To find a crystal among 10 films that contain tellurium with an electron affinity of 4.469 eV (within 0.040 eV), I calculated candidates one at a time using PBEsol in CP2K.

Here is the band gap for each candidate, taken from earlier calculations:

```
candidate	crystal structure	film	band gap (eV)
NaGaTe2(101)	I4/mcm	13.0 Å	0.8
RuTe2(001)	Pa-3	9.6 Å	0.4
Pb5TeSe2S2(100)	I4mm	8.6 Å	0.7
GePbTe2(100)	–	12 Å, Pb at the surface	0.3
NaLiGa2Te4(100)	I-4	10.1 Å	1.5
Sc2GeTe4(100)	I-4m2	14.6 Å	0.4
Y2TeO2(100)	I4/mmm	3.9 Å	1.3
CdPbTe2(11-20)	R-3m	6.6 Å	0.0
Cd2Pb3Te2S3(11-20)	R3m	8.4 Å	1.0
Pb2TeSe(100)	C2/m	14.5 Å	0.4
```

To pick the next candidate, it helps that earlier results for films that contain tellurium show the electron affinity mostly falling as the band gap rises: a larger band gap tends to mean a smaller electron affinity.

1. A first run on GePbTe2(100) yields 3.877 eV.
2. To bring the value up, CdPbTe2(11-20) is next, as its band gap is smaller (0.0 eV). The result is 4.504 eV.

Close enough: this is the crystal that was wanted.